**Ta2O5 (Cmmm): finding the strain along [001] under uniaxial stress that gives a chosen mean nearest-neighbour distance**

Which strain along [001] under uniaxial stress brings the mean nearest-neighbour distance of Ta2O5 (Cmmm) to 1.935 Å, within 0.001 Å? Calculations with PET-OMat-S+D3(BJ), carried out in UPET, settle this. The available runs are limited to -2.4, -1.6, -0.8 and 0 %.

At 0 %, the calculation yields 1.943 Å. At this stage the value is too high. Because stretching a crystal usually moves its atoms apart, the search moves to -0.8 %. The result is 1.940 Å. A straight line through the last two runs reaches the target at about -2.13 %. The nearest available setting is -2.4 %, and it gives 1.927 Å. By a linear estimate, the target lies at about -1.42 %. The closest setting we can use is -1.6 %, which gives 1.935 Å. This value is close enough to the target of 1.935 Å. No further run is needed.